Aim: find the pressure at which NiCuTeSe (R3m) has a density of 8.745 g/cm³, within 0.040 g/cm³. Calculations with PBEsol in VASP. Only the following settings are open for runs: 0, 4, 8 and 12 GPa.

Run 1, at 0 GPa, gives 7.994 g/cm³. So far the value is too low. The next run uses 4 GPa, chosen because pressure raises the density. It gives 8.279 g/cm³. A straight line through the last two runs reaches the target at about 10.5 GPa. Nearest available setting 12 GPa: 8.763 g/cm³. That meets the target 8.745 g/cm³ within tolerance. Search stopped after three runs.